The aim of this part is to find the biaxial strain in the (001) plane at which the in-plane stress of Ni5PtSi3 (Amm2) reaches -2.9 GPa, to within 0.5 GPa, using PBEsol calculations in VASP 6.6.1. Only the settings -2.4, -1.2, +1.2 and +2.4 % were available for the runs.

The first run, at +2.4 %, gives 5.4 GPa. It is known that more stretching needs more tensile stress. As the current value was too high, this pointed towards -1.2 %, and that run returned -2.7 GPa. As this falls within the allowed deviation from -2.9 GPa, the search stopped here, having taken two runs in total.